The maximum zone-centre phonon frequency without LO shift of crystals of space group R3m: finding a suitable crystal

Which of 11 crystals of space group R3m has a maximum zone-centre phonon frequency without LO shift of 392 cm⁻¹, within 30 cm⁻¹? To answer this, we calculate the maximum zone-centre phonon frequency without LO shift of one candidate after another with MACE-MPA-0 in MACE.

We begin from the values of mean nearest-neighbour distance found in earlier calculations, which are given for each candidate in the table.

\begin{tabular}{lr}
\hline
candidate & mean nearest-neighbour distance (Å) \\
\hline
BaZrO2 & 2.19 \\
AlBN2 & 1.64 \\
Sc3PO7 & 1.81 \\
NaCuBrCl & 2.57 \\
ZrWSiC & 2.29 \\
TaNbMnCr3 & 2.58 \\
Ti7NbC4 & 2.11 \\
ScZn3InO6 & 2.02 \\
BSbAsP & 2.16 \\
MgZn2CdO4 & 2.02 \\
In2BiSb & 2.88 \\
\hline
\end{tabular}

The choice is guided by a tendency seen in earlier results for crystals of space group R3m: a larger mean nearest-neighbour distance mostly goes with a lower maximum zone-centre phonon frequency without LO shift.

The search starts at Sc3PO7, whose calculated maximum zone-centre phonon frequency without LO shift is 976 cm⁻¹.

Since the value is too high, the next candidate should have a larger mean nearest-neighbour distance. We choose TaNbMnCr3 (2.58 Å), which gives 322 cm⁻¹.

A linear estimate from the last two results places the target near a mean nearest-neighbour distance of 2.50 Å. The closest remaining candidate is NaCuBrCl, with 2.57 Å. It yields 193 cm⁻¹.

Contrary to the guide, the value for NaCuBrCl departs from the target. The mean nearest-neighbour distance does not account for everything, and the search is continued. As the result is too low, we proceed to ZrWSiC, whose mean nearest-neighbour distance of 2.29 Å is smaller. The calculation gives 421 cm⁻¹.

The value is within the tolerance of the target, and this crystal is the one sought.